### Target density for Y2MnCrO6 (P-6m2) and the biaxial strain in the (10-10) plane that gets there

This search looks for the biaxial strain in the (10-10) plane giving Y2MnCrO6 (P-6m2) a density of 4.842 g/cm³, with a tolerance of 0.010 g/cm³. Each run is a MACE-MPA-0 calculation in MACE. Runs can only be done at -2.4, -1.2, 0, +1.2 and +2.4 %. Nothing in between is available.

We begin at 0 %, which gives 4.873 g/cm³. +2.4 % was chosen next because stretching a crystal usually lowers its density and the last value was too high. It comes out at 4.770 g/cm³. On a straight line through the last two results, the target would lie at about +0.7 %. The nearest setting to hand is +1.2 %. It gives 4.819 g/cm³. Closing this one unmatched. +1.2 % is the closest result (4.819 g/cm³), but like its neighbour it sits outside the tolerance. Since 4.842 g/cm³ lies between the results for 0 % and +1.2 %, a straight-line estimate puts it at about +0.7 %.